Using VASP with G0W0@PBE, we determine the shear strain between [11-20] and [1-100] at which the band gap of Al3AsP2 (P3m1) comes to 1.811 eV, allowing a tolerance of 0.010 eV. The geometries were taken from a preceding relaxation with PBEsol. Runs are limited to 0, +1.12, +2.25 and +3.38 %, and no intermediate settings are available.

The initial calculation at +1.12 % yields 1.965 eV.

The value exceeds the target. Since one run alone does not indicate the direction, we try +3.38 % next and obtain 1.815 eV.

This agrees with the target of 1.811 eV within the tolerance, and the search ends after two runs.